Sought is the share of As replaced by P that brings the density of InAs (zinc blende) to 5.1 g/cm³, to within 0.1 g/cm³, as calculated with GFN1-xTB in tblite. Results can be obtained for 0, 25, 50, 75 and 100 %, and for no other settings.

Starting at 25 %, the result is 5.4 g/cm³.

Since the value is too high and a single run gives no direction, a second run follows at 50 %, with 5.1 g/cm³.

Since this lies within the tolerance of the target value, no further runs are needed.